# The effective hole mass of crystals that contain iodine: a search for a given value

Among 11 crystals that contain iodine, a crystal with an effective hole mass of 0.56 mₑ within 0.03 mₑ is sought. The candidates are calculated one after another with optB88-vdW in SIESTA 5.4.2.

For each candidate, the minimum direct gap obtained in earlier calculations is given in the table below.

| candidate | structure | minimum direct gap (eV) |
|---|---|---|
| KI | rock salt | 4.1 |
| Sb2Te2ICl | P3m1 | 0.6 |
| Sc2Te2ICl | P3m1 | 1.4 |
| LaIO | P4/nmm | 3.2 |
| HfIN | R-3m | 2.1 |
| K2MgI4 | I4/mmm | 2.8 |
| YIO | P4/nmm | 3.6 |
| InTeI | P2_1/c | 0.9 |
| CsGeI2Cl | Pmm2 | 0.8 |
| SnPb3I8 | P3m1 | 2.1 |
| CsGeI2Br | Pmm2 | 0.7 |

Earlier results for crystals that contain iodine show that those with a larger minimum direct gap mostly have a larger effective hole mass. This trend was used to guide the choice of candidates.

1. A value of 0.70 mₑ is found for the first candidate, LaIO.
2. The result lies above the target. Accordingly, K2MgI4, whose minimum direct gap of 2.8 eV is smaller, is calculated next and gives 1.17 mₑ.
3. For K2MgI4, the result departs from the target rather than approaching it, which shows that the minimum direct gap does not fully determine the outcome. The search proceeds. To lower the result, a crystal with a smaller minimum direct gap is selected: Sb2Te2ICl (0.6 eV). Its calculation yields 0.58 mₑ.

The target of 0.56 mₑ is reached within the tolerance, and the search was completed after three runs with this crystal.